Searching crystals that contain lanthanum for a chosen formation energy

We search among 9 crystals that contain lanthanum for one with a formation energy of -1.1794 eV/atom. A difference of 0.0900 eV/atom is allowed. Each candidate is calculated in turn with LDA in VASP. Below is the volume per atom of each candidate, as found in earlier calculations.

| candidate | structure | volume per atom (Å³) |
|---|---|---|
| La2AlFeO6 | P4/mmm | 10.48 |
| La2ScFeSe6 | P4/mmm | 22.86 |
| LaScO3 | C2/m | 13.90 |
| La2ScFeO6 | P4/mmm | 11.69 |
| LaScTaNbO8 | C2 | 11.89 |
| La2ScFeS6 | P4/mmm | 19.77 |
| LaMg2Cu9 | P6_3/mmc | 13.99 |
| LaAgTeO | P3m1 | 24.46 |
| LaScAlInO6 | R3 | 11.38 |

Earlier results hold a useful hint for crystals that contain lanthanum. Those with a larger volume per atom tend to have a higher formation energy. So the volume per atom guides the search.

First we calculate La2ScFeO6. Its formation energy is -3.2560 eV/atom. The value is below the target. Next comes La2ScFeS6, whose volume per atom is larger at 19.77 Å³. The result is -1.5648 eV/atom. A linear estimate through the two most recent results gives a volume per atom of about 21.61 Å³. Of the candidates still available, La2ScFeSe6 lies nearest at 22.86 Å³, and its result is -1.2028 eV/atom. It is within the tolerance, so the search ends with this crystal.